### Adjusting the number of layers until GeSe (Pnma) has the required band gap

Which number of layers puts the band gap of GeSe (Pnma) at 1.10 eV, within 0.02 eV? Calculations with rev-vdW-DF2 in VASP settle it. Runs are only available at 1, 2, 3 and 4 layers.

First run at 2 layers, result 0.98 eV. That falls short, and the direction isn't clear from one run. At 1 layer I get 1.11 eV. That is within the tolerance, so the search stops here.